## Search among crystals of space group C2/m for a given formation energy

Which of 9 crystals of space group C2/m has a formation energy of -1.263 eV/atom, within 0.080 eV/atom? We calculate the formation energy for one candidate at a time with PBE in VASP. Each candidate's mean atomic mass is already known. It is listed below.

| candidate | mean atomic mass (u) |
|---|---|
| Li3Ti2SbO6 | 27.9 |
| Tm2Cr5Be2B2 | 58.0 |
| Sc5In2N7 | 39.5 |
| LaScO3 | 46.4 |
| MnFe2CoNi8 | 57.9 |
| Fe2WB3 | 54.7 |
| NbW7 | 172.5 |
| CdPb5Se2S4 | 119.5 |
| TiNb2N3 | 45.9 |

Among crystals of space group C2/m, a higher mean atomic mass mostly goes with a higher formation energy. Earlier results show this, and the search uses it. The search begins with Fe2WB3, which gives -0.296 eV/atom. The result is above the target. Next is Li3Ti2SbO6, whose mean atomic mass is lower, at 27.9 u. It gives -2.103 eV/atom. A straight line through the last two results puts the target at a mean atomic mass of about 40.4 u. Among those left, Sc5In2N7 comes nearest (39.5 u). It gives -1.250 eV/atom. This is the one that was looked for. The search stops after three runs.